This study addressed the biaxial strain in the (001) plane required for a maximum atomic spin moment of 0.781 μB in TiNb2VS8 (Cm), within 0.020 μB. The maximum atomic spin moment was calculated with PBEsol using Quantum ESPRESSO. Only the settings 0, +1, +2 and +3 % were available for the calculations.

At 0 %, the initial run resulted in 0.678 μB.
Since the opening run at an outermost setting fell short of the target, the search continued on the one remaining side, with +1 %, which yielded 0.780 μB.
The result was accordingly accepted as matching the target of 0.781 μB, and the search was stopped.